The task is to find which of 14 crystals that contain indium has a minimum direct gap of 0.91 eV, within 0.05 eV. The minimum direct gap is calculated for one candidate at a time with PBEsol+D3(BJ) in GPAW 26.7.0. The crystal structures were relaxed beforehand with a different method, r2SCAN. The known mean atomic mass of the candidates is as follows.

```
candidate    structure  mean atomic mass (u)
ZnIn2SnO6           R3                 50.97
Al2Ga2InP5          Cm                 46.31
Ga2In2GeO8        C2/m                 43.82
AlInCu2Te4         I-4                 97.41
Al2Ga2InSb5         Cm                 91.70
Al3Ga3In2N8         Pm                 39.49
Ga5InN6           P3m1                 45.62
AlIn2P3             Cc                 58.26
Al2Ga2InAs5         Cm                 68.28
InAlSb2           P3m1                 96.33
InSnPS6             R3                 50.76
GaInAsP             Cm                 72.61
Al2In6AsP7        P3m1                 64.66
GaInS3             R3c                 56.14
```

In crystals that contain indium, the minimum direct gap is mostly smaller when the mean atomic mass is higher, as earlier results show. The search uses this trend to pick candidates.

First calculated is Al3Ga3In2N8. Its minimum direct gap comes out as 1.07 eV.

With the value too high, Al2Ga2InP5 follows, with a higher mean atomic mass of 46.31 u. It yields 1.75 eV.

The rule of thumb fails for Al2Ga2InP5, whose result is further from the target. Other factors besides mean atomic mass play a part, and the search continues. With the value too high, GaInAsP follows, with a higher mean atomic mass of 72.61 u. It yields 0.36 eV.

The linear estimate from the last two results is a mean atomic mass of about 62.20 u. The closest remaining candidate is Al2In6AsP7, with 64.66 u. It gives 0.88 eV.

The result for Al2In6AsP7, 0.88 eV, lies within the tolerance, and the search stops after four runs.